At which pressure does the volume per atom of V (bcc) reach 12.87 Å³, within 0.02 Å³? Calculations with PBEsol in GPAW 26.7.0 answer this. The settings open to calculation are 0, 1.5, 3 and 6 GPa, and no others.

The search starts at 1.5 GPa, with a result of 12.95 Å³.

The value so far is too high. Since pressure lowers the volume per atom, the next run uses 3 GPa, which gives 12.86 Å³.

That meets the target: 3 GPa, with 12.86 Å³.